On the choice of strain along [001] under uniaxial stress that gives YN (rock salt) a desired volume per atom

For YN (rock salt), the aim is to find the strain along [001] under uniaxial stress at which the volume per atom comes to 14.74 Å³ within 0.01 Å³. Calculations with r2SCAN, carried out in the unnamed code, settle the matter. The search is confined to the settings -0.75, 0, +0.75 and +1.5 %, since these are the only ones at which a run can be made.

Starting at 0 %, one obtains 14.67 Å³.
It is known that stretching a crystal usually gives it more volume. With the current value too low, this fixes the side on which the search must continue, and the run with +0.75 % returned 14.73 Å³.
That is close enough to 14.74 Å³, so no further run is needed.